## Share of C replaced by B as a control on the density of LaC2 (I4/mmm)

We search for the share of C replaced by B that brings the density of LaC2 (I4/mmm) to 5.19 g/cm³, with a tolerance of 0.03 g/cm³. Each run uses SevenNet-0 in SevenNet. Only the settings 0, 25, 50, 75 and 100 % are available for runs.

At 0 %, the first calculation yields 5.27 g/cm³. The first result, taken at an end of the range, was too high. This leaves only one direction open. Running with 25 % gives 5.13 g/cm³. Both neighbouring settings, 0 % and 25 %, miss the tolerance, although the target of 5.19 g/cm³ lies between their results. The search therefore reports 25 % as the closest, with 5.13 g/cm³. Interpolating linearly between the two results gives an estimate of about 14 %.